**Pressure as a control of the volume per atom in SnPbSeO2 (I4mm)**

Using PBEsol in VASP, we search for the pressure at which SnPbSeO2 (I4mm) has a volume per atom of 16.2 Å³, to within 0.1 Å³. Calculations are available only at 0, 3, 6 and 9 GPa.

Starting at 3 GPa, we obtain 16.7 Å³.

It is known that pressure lowers the volume per atom. As the result was too high, the search moved to 6 GPa and obtained 16.2 Å³.

The target of 16.2 Å³ is thus met within the tolerance, and the search stops here.